## Searching films that contain selenium for a target ionisation energy

Target: an ionisation energy of 5.673 eV, within 0.020 eV, from a pool of 11 films that contain selenium. Each run covers one candidate, using PBEsol in VASP.

From earlier calculations, the band gap of every candidate is already known:

| candidate | crystal structure | film | band gap (eV) |
|---|---|---|---|
| Zn5Se2S3(11-20) | R3m | 7.7 Å | 2.366 |
| ZnSe(10-10) | P6_3mc | 10.3 Å | 1.415 |
| Zn2SeS(11-20) | P3m1 | 5.8 Å | 2.551 |
| CuBiSeO(100) | P4/nmm | 7.8 Å | 0.449 |
| MgZnSeS(11-20) | P3m1 | 7.9 Å | 2.621 |
| MgCd2HgSe4(010) | Cm | 10.7 Å | 1.254 |
| NaInTeSe(100) | C2/m | 8.0 Å | 1.810 |
| ZnCdSeS(11-20) | P3m1 | 6.1 Å | 2.113 |
| ZnHgSeS(11-20) | R3m | 6.1 Å | 1.296 |
| Zn3Cd2Se2S3(11-20) | R3m | 6.0 Å | 2.097 |
| MgCdSeS(11-20) | P3m1 | 16.7 Å | 1.984 |

Among films that contain selenium, a larger band gap has mostly gone with a higher ionisation energy in earlier results, and the search uses this as a guide.

A first run on MgZnSeS(11-20) yields 6.153 eV. With the result too high, we turn to MgCdSeS(11-20), which has a smaller band gap (1.984 eV). Result: 6.200 eV. The result of MgCdSeS(11-20) moved away from the target, against the rule of thumb, so band gap is not all that counts. The search continues. With the result too high, we turn to ZnHgSeS(11-20), which has a smaller band gap (1.296 eV). Result: 5.662 eV. The search is therefore over: this crystal meets 5.673 eV.